At which biaxial strain in the (001) plane does the magnetocrystalline anisotropy per volume of MnNi (CsCl type) reach 0.22 MJ/m³, within 0.03 MJ/m³? We answer this with LDA calculations in the unnamed plane-wave code. Our calculations admit no settings other than -0.5, 0, +0.5 and +1 %.

We begin at 0 % and obtain 0.00 MJ/m³.

We are below the target but cannot yet tell which way to move, so we calculate at -0.5 % as well. This gives -0.18 MJ/m³.

From a linear estimate through the last two points, the target lies at about +0.61 %. At +0.5 %, the closest available setting, the calculation gives 0.22 MJ/m³.

This meets the target 0.22 MJ/m³ within the tolerance and ends the search after three runs.